Adjustment of biaxial strain in the (0001) plane to obtain a given mean nearest-neighbour distance in In8P3N5 (P3m1)

At which biaxial strain in the (0001) plane does the mean nearest-neighbour distance of In8P3N5 (P3m1) come to 2.273 Å, within a tolerance of 0.001 Å? This is established through calculations with PBE using Quantum ESPRESSO. The set of permitted settings comprises -3, -1.5, 0, +1.5 and +3 % and nothing beyond these.

An initial calculation at -1.5 % yields 2.279 Å. The result so far is too high. The relation that stretching a crystal usually moves its atoms apart determines the side on which the search continues, and the calculation at -3 % yields 2.273 Å. With this result the target of 2.273 Å is met within the tolerance, and the search is complete.